PBE calculations in VASP 6.6.1 are run on 12 crystals that contain phosphorus, one at a time, until one shows a mean nearest-neighbour distance of 2.666 Å within 0.010 Å. The mean atomic mass of each candidate is already known:

| candidate | structure | mean atomic mass (u) |
|---|---|---|
| TaNb4P5 | P-6m2 | 71 |
| La2BeP2Te | P-6m2 | 79 |
| CoPO3 | P4mm | 28 |
| Al4SbAsP2 | P-42m | 46 |
| Li2Zn2AsP | R3m | 42 |
| Al3Sb3AsP5 | Pmm2 | 56 |
| AlIn6Sb4P3 | R3m | 93 |
| GaIn4As3P2 | Imm2 | 82 |
| Nb4Ir3P8 | P-4m2 | 80 |
| GaMo4P2C | P-3m1 | 66 |
| In2PN | P4/mmm | 69 |
| Ge3P4 | Fd-3m | 49 |

Earlier results for crystals that contain phosphorus show that those with a higher mean atomic mass mostly have a larger mean nearest-neighbour distance. This guides the choice.

The search starts with GaIn4As3P2, which yields 2.583 Å. The result lies below the target. A crystal with a higher mean atomic mass comes next, AlIn6Sb4P3 (93 u), and gives 2.664 Å. This crystal is the one that was looked for, so the search ends after two runs.